The target is a maximum zone-centre phonon frequency without LO shift of 451.3 cm⁻¹ ± 20.0 cm⁻¹. Among 10 crystals that contain germanium, candidates are calculated one by one using MACE-MPA-0 (MACE).

Previously calculated volumes per atom for all candidates are as follows.

| candidate | structure | volume per atom (Å³) |
|---|---|---|
| Ge4SnPb3 | Pmm2 | 31.25 |
| GePb3O4 | I4mm | 20.72 |
| Zn2GePbO6 | R3 | 11.38 |
| Ni5Ru2Si2Ge2 | P3m1 | 12.89 |
| In2CdGeP4 | I-42m | 24.89 |
| Si7GeC8 | R3m | 10.76 |
| TaW2Si4Ge2 | Cm | 14.32 |
| HfGeO4 | Pmmm | 11.36 |
| SiGeSn2 | C2/m | 27.75 |
| Ba2Ge2SO5 | Pmm2 | 16.20 |

Previous results for crystals that contain germanium establish a tendency for the maximum zone-centre phonon frequency without LO shift to be lower where the volume per atom is larger. The search makes use of this.

The first calculation, for In2CdGeP4, yields 323.3 cm⁻¹.

The result is too low. Next is a crystal with a smaller volume per atom: GePb3O4, with 20.72 Å³. It gives 460.1 cm⁻¹.

As this result lies within tolerance of the target value, this crystal is the one sought.